Finding a crystal with a wanted shear modulus among crystals of three elements

Here we look for a crystal with a shear modulus of 216 GPa, within 5 GPa, among 12 crystals of three elements. One candidate at a time is calculated with PBEsol using CP2K.

From earlier calculations we already know the volume per atom of each candidate. The table lists them.

| candidate | volume per atom (Å³) |
|---|---|
| Pb4Te3Se (Pmmm) | 33.557 |
| Si4GeSn3 (Pm) | 26.260 |
| AlWSe4 (C2/m) | 21.106 |
| KLi2Sb (Heusler) | 23.189 |
| KHCl2 (I4/mcm) | 23.282 |
| NbCo2Ru (P4/mmm) | 12.511 |
| Tl3IBr2 (P-6m2) | 37.232 |
| AgAuPb2 (Heusler) | 23.890 |
| TiMo2N3 (P-6m2) | 9.782 |
| ZnPbS2 (R-3m) | 20.776 |
| HgZnTe2 (R3m) | 32.017 |
| LaNbGe3 (P6_3/mmc) | 20.861 |

Earlier results for crystals of three elements show that those with a larger volume per atom mostly have a lower shear modulus. We can use this to guide the choice.

To start, we calculate LaNbGe3 and obtain 66 GPa. This is too low, so a crystal with a smaller volume per atom is taken next: TiMo2N3, with 9.782 Å³. It gives 214 GPa. That value is close enough to the target of 216 GPa, and this crystal is the one the search was after. It took two runs.